### A target band gap among crystals that contain lithium

Among 14 crystals that contain lithium, we look for one with a band gap of 1.14 eV, within 0.20 eV. Each candidate is calculated in turn, using HSE06 in VASP. Structural relaxation was carried out earlier with PBE and not repeated for these calculations. The table below gives the known mean atomic mass of each candidate.

| candidate | mean atomic mass (u) |
|---|---|
| K3NaLi4S4 (P-43m) | 25 |
| K3LiCr2O8 (P-3m1) | 25 |
| LiAgSi2B2 (P-3m1) | 32 |
| LiInTe2 (R3m) | 94 |
| Li7Au2N3 (R-3m) | 40 |
| Li3CuF6 (P2_1/c) | 20 |
| Li7AgAuN3 (R3m) | 33 |
| Li3PSeS3 (Cm) | 28 |
| Li2Sb2Se3S (Pm) | 66 |
| Li3PSeS3 (Ama2) | 28 |
| NaLiTaNbO6 (Cm) | 40 |
| CaLiAlF6 (P-31c) | 21 |
| Li2GeTeO6 (R3) | 31 |
| Cs2LiInBr6 (Fm-3m) | 87 |

For crystals that contain lithium, previous results suggest that the band gap is mostly smaller where the mean atomic mass is higher. The choice is guided by this.

We start with K3NaLi4S4, whose band gap comes out as 3.68 eV.

Too high. The next candidate, Li7Au2N3, has a higher mean atomic mass (40 u) and gives 1.07 eV.

Since the result lies within the tolerance, this is the crystal sought and no further candidates need checking.